At which biaxial strain in the (010) plane does the band gap of Al2InN3 (Cm) reach 3.323 eV, within 0.030 eV? We answer this with PBE0@PBE calculations in GPAW. All calculations use structures relaxed beforehand with PBEsol. The available runs cover 0, +1, +2 and +3 % and no other settings.

Starting at 0 %, the calculation gives 3.468 eV. The first run uses a setting at the end of the available range and gives a value that is too high. Only settings on one side remain, so the next run uses +2 %, which gives 3.142 eV. A straight line through the last two runs reaches the target at about +0.9 %. The nearest available setting is +1 %, which gives 3.307 eV. The target of 3.323 eV is met within the tolerance, so no further run is needed.